At which biaxial strain in the (100) plane does the volume per atom of GaInTe2 (I222) come to 31.874 Å³, within 0.070 Å³? Calculations with PBE in GPAW 26.7.0 answer this. The available settings are limited to -1, 0, +1 and +2 %, and no runs are possible between or beyond them.

The search begins at −1 %. The result is 30.426 Å³.
The value so far is too low. Since stretching a crystal usually gives it more volume, the next run moves to +1 %, which gives 31.401 Å³.
A straight line through the last two runs reaches the target at about +2.0 %. The nearest available setting is +2 %, which gives 31.883 Å³.
That is within the accepted range of the target, so the search finishes here.